We determine the biaxial strain in the (001) plane at which the density of SnO2 (rutile) reaches 7.07 g/cm³ within 0.01 g/cm³, using rigid-ion Morse calculations in LAMMPS. Calculations are available only at the following settings: -1, 0, +1 and +2 %.

The first run, at 0 %, gives 6.97 g/cm³. The current value is too low. Since stretching a crystal usually lowers its density, the next run uses -1 % and gives 7.07 g/cm³. As this is within tolerance of the target value, no further runs are needed.